**Searching films with (11-20) faces for a target surface energy**

We calculate the surface energy of 11 films with (11-20) faces one by one with MACE-MPA-0 in MACE 0.3.16 until one reaches 1.5 J/m² within 0.1 J/m².

Previous calculations already determine the mean nearest-neighbour distance for every candidate, which the table summarises.

| candidate | crystal structure | film | mean nearest-neighbour distance (Å) |
|---|---|---|---|
| Li2Si(11-20) | R-3m | 8.6 Å | 2.46 |
| LaYO3(11-20) | P3m1 | 3.8 Å | 2.20 |
| AlCo(11-20) | R-3m | 8.0 Å | 2.42 |
| ScAlO3(11-20) | R3c | 7.7 Å | 1.89 |
| KBiS2(11-20) | R-3m | 4.2 Å | 2.70 |
| MoSi3C4(11-20) | P3m1 | 4.7 Å | 1.85 |
| Zn3Cd2Te3Se2(11-20) | R3m | 6.6 Å | 2.58 |
| AlGaO3(11-20) | R3c | 7.4 Å | 1.85 |
| Cr2SbAs(11-20) | P-6m2 | 3.8 Å | 2.51 |
| Ga2AsN(11-20) | P3m1 | 7.2 Å | 2.10 |
| Y2Ni2BiSb(11-20) | R3m | 4.5 Å | 2.64 |

For films with (11-20) faces, earlier results link a larger mean nearest-neighbour distance to a mostly lower surface energy, and the search relies on this link.

The first candidate is Ga2AsN(11-20), and its surface energy comes out as 0.2 J/m². Since the result is too low, the next candidate has a smaller mean nearest-neighbour distance. We choose AlGaO3(11-20) (1.85 Å) and obtain 1.5 J/m². The value lies within the tolerance, so this is the crystal in question and no further candidates need checking.